Calculations with PBEsol in GPAW are used to determine the biaxial strain in the (010) plane at which BaTiAg2Se4 (I222) has a mean nearest-neighbour distance of 2.5447 Å, within 0.0008 Å. Calculations are available only at -3, -2, -1 and 0 %, so the question can be answered only for these settings.

The search begins at -3 %, where the result is 2.5389 Å. Given that stretching a crystal usually moves its atoms apart, and that the present value is too low, the setting -1 % follows. Its result is 2.5505 Å.

From a straight line through the latest two points, the target is expected at about -2.0 %. The next run therefore uses -2 %, the closest available setting, and yields 2.5446 Å. This lies within the tolerance, and the search ends.